Goal of this search: a density of 5.558 g/cm³ for InAs (zinc blende), with a tolerance of 0.005 g/cm³. The setting varied is strain along [111] under uniaxial stress. Calculations use r2SCAN in the unnamed code. We may pick from -1, 0, +1 and +2 %. No other setting can be run.

At 0 %, the first run gives 5.530 g/cm³. We know that stretching a crystal usually lowers its density. The current value is too low. This points to -1 % as the next setting. The result is 5.558 g/cm³. This is within the tolerance. The search ends.